## Crystals of space group R3m with a specified minimum optical phonon frequency

Target: minimum optical phonon frequency = 58.0 cm⁻¹ ± 2.0 cm⁻¹. Candidates: 10 crystals of space group R3m. Method: r2SCAN in the unnamed code, one candidate per run.

For each candidate, the volume per atom is available from earlier calculations. The values are these:

```
candidate,volume per atom (Å³)
Cu3AsSe3S,20.6
SnPb3Te2Se2,31.6
ZnO,11.8
CuGeAsSe,21.7
Ga5SbAsP3,22.4
Al5SbAsP3,22.6
Zn2TeS,23.9
B5SbAsP3,13.3
Al3In2AsP4,23.0
LiCSN,20.4
```

Among crystals of space group R3m, a larger volume per atom has in earlier results mostly gone with a lower minimum optical phonon frequency. The choice of candidates follows this rule.

The first run, on Cu3AsSe3S, yields 64.5 cm⁻¹. Too high. Next: CuGeAsSe, with a larger volume per atom (21.7 Å³). Result: 56.6 cm⁻¹. With this result the crystal matches the target of 58.0 cm⁻¹ within the tolerance, and the search stops.